Target: a volume per atom of 12.89 Å³ ± 0.01 Å³ for CdO (rock salt). Parameter varied: strain along [001] under uniaxial stress. Method: r2SCAN, the unnamed code. The protocol allows calculations at -4.5, -3, -1.5 and 0 % and at no intermediate or further settings.

At 0 % the first result is 13.03 Å³.

At this stage the result is too high, and stretching a crystal usually gives it more volume. Setting -1.5 % is therefore run next. It gives 12.97 Å³.

A straight line through the last two runs reaches the target at about -3.5 %. The nearest available setting is -3 %, which gives 12.92 Å³.

Estimate (straight line through the last two runs): about -3.9 %. Next run at -4.5 %, nearest available. Result: 12.89 Å³.

The result agrees with the target of 12.89 Å³ to within the tolerance, so the search is complete after four runs.